# Tuning the shear modulus of GaAs (zinc blende) by share of Ga replaced by B

Calculations with PBEsol, performed in VASP 6.6.1, are used to determine the share of Ga replaced by B at which the shear modulus of GaAs (zinc blende) equals 42 GPa to within 4 GPa. Within this study, a crystal can be evaluated at 0, 25, 50, 75 and 100 % only.

Starting at 25 %, one obtains 52 GPa. As the result exceeds the target and its dependence on the setting is not yet known, a second point is taken at 50 %, which gives 67 GPa.

The last two results, joined by a straight line, point to about 8 %. Calculation at the nearest available setting, 0 %, returns 43 GPa. This value satisfies the tolerance, and the search therefore ends.